### Finding the biaxial strain in the (001) plane that gives RuSi (P2_13) the wanted density

Let's find, for RuSi (P2_13), the biaxial strain in the (001) plane at which the density is 8.11 g/cm³, allowing 0.01 g/cm³ either way. The calculations are done with PET-MAD-S 1.6 in UPET. The runs available to us cover 0, +1, +2 and +3 %, and nothing in between.

Our first run is at +2 %, and it returns 8.04 g/cm³.

With the value too low, and given that stretching a crystal usually lowers its density, the next setting to try is +1 %. It gives 8.11 g/cm³. Close enough to 8.11 g/cm³, and the search ends after two runs.